Among 15 crystals of space group R-3m, a crystal with an elastic constant C33 of 240.70 GPa, within 10.00 GPa, was sought. Candidates were calculated one after another using PET-OMat-S in UPET 0.3.1.

Values of volume per atom for each candidate, taken from earlier calculations, were as follows.

| candidate | volume per atom (Å³) |
|---|---|
| AuAsO2 | 14.89 |
| Nb7Fe6 | 14.80 |
| ZrVN2 | 10.54 |
| Ti4NbN5 | 9.89 |
| In2SbP | 25.14 |
| Y6ScInN8 | 14.10 |
| CuIr | 13.44 |
| AgMo | 16.53 |
| Ta7Ni6 | 14.50 |
| ZnPb3S4 | 24.17 |
| LiFe6Si4 | 11.82 |
| Li2ScVRh4 | 13.86 |
| Cu5Pt2 | 13.16 |
| Ti2Ni3S2 | 13.55 |
| Al2Co2Cu | 12.66 |

Earlier results for crystals of space group R-3m showed that those with a larger volume per atom mostly had a lower elastic constant C33. This guided the choice of candidates.

1. Starting with Cu5Pt2, the result was 261.79 GPa.
2. The result was above the target, so the next candidate had a larger volume per atom. This was Y6ScInN8 (14.10 Å³), which gave 312.65 GPa.
3. Against the rule of thumb, the value for Y6ScInN8 lay further from the target, so volume per atom was not all that counted. More candidates followed. Being too high, the value called for a crystal with a larger volume per atom. AgMo, at 16.53 Å³, was chosen and gave 242.41 GPa.

This crystal met the tolerance, and the search ended with it. In total, three runs were made.